### The density of MoS2 (R3m) as a function of strain along [1-100] under uniaxial stress

This section reports on a search for the strain along [1-100] under uniaxial stress at which MoS2 (R3m) attains a density of 4.763 g/cm³, with a tolerance of 0.005 g/cm³. All runs use rVV10 in VASP. The available settings are limited to -2, -1, 0, +1 and +2 %, and calculations at intermediate values are not possible.

The initial run was made at 0 % and produced 4.806 g/cm³.

Because stretching a crystal usually lowers its density, a value that is too high indicates which side of the range to pursue. The run at +2 % was chosen on that basis and yields 4.761 g/cm³.

The tolerance is met, and the search is accordingly closed.

If the runs are interpolated, 4.763 g/cm³ exactly is expected at approximately +1.91 %.